Tuning the mean nearest-neighbour distance of GaInN2 (P4/mmm) by pressure

GaInN2 (P4/mmm): which pressure gives a mean nearest-neighbour distance of 2.216 Å, to within 0.003 Å? Calculations with PBEsol in VASP should answer this. We are restricted to 0, 5, 10 and 20 GPa. Any other setting cannot be run.

First run at 20 GPa: 2.172 Å. The result is too low, and pressure usually brings the atoms closer together. Moved to 10 GPa accordingly, which gives 2.200 Å. A straight line through the last two runs reaches the target at about 4.3 GPa. Nearest available setting is 5 GPa, which gives 2.217 Å. That meets the target of 2.216 Å within tolerance. No further runs needed.